A crystal with the wanted ionisation energy among films that contain selenium

Which of 10 films that contain selenium has an ionisation energy of 5.032 eV, within 0.040 eV? We calculate the ionisation energy for one candidate at a time, with PBE in the unnamed code. The band gap of each candidate is known from earlier calculations:

```
candidate	crystal structure	film	band gap (eV)
LuYSe2F2(11-20)	R-3m	6.1 Å	1.93
Sb4Te3Se3(010)	C2/m	8.3 Å	1.07
Cd2Hg2Te3Se(11-20)	R3m	6.9 Å	0.95
Mg6Te2SeS3(10-10)	P31m	12.8 Å	2.55
AlAgSe2(110)	I-42d	4.3 Å	2.59
CdHg2Te2Se(11-20)	P3m1	4.6 Å	1.45
Li3PSe2S2(100)	P-42_1m	9.2 Å	2.05
Cd5Se4S(100)	Imm2	6.5 Å	1.51
BiSeCl(010)	Pnma	8.3 Å	2.06
MgZnSe2(11-20)	P3m1	8.3 Å	2.35
```

Earlier results for films that contain selenium show that those with a larger band gap mostly have a higher ionisation energy. This guides the choice.

The first calculation, for Cd5Se4S(100), gives 5.697 eV.

Since the value is too high, we pick Sb4Te3Se3(010), whose band gap is smaller at 1.07 eV. The result is 5.044 eV.

That matches the target of 5.032 eV, so this crystal is the one sought. The search ends after two runs.